Calculations with PBE in VASP are used to find the biaxial strain in the (001) plane at which the density of CoNiSiGe (P2_1) equals 7.59 g/cm³ within 0.01 g/cm³. Only the settings -1.6, -0.8, 0, +0.8 and +1.6 % are available for calculation, and no values in between can be run.

At -0.8 %, the first calculation gives 7.64 g/cm³. It is known that stretching a crystal usually lowers its density. Because the current value is too high, the next run used 0 % and obtained 7.59 g/cm³. That result is within the tolerance, and the search stops after two runs.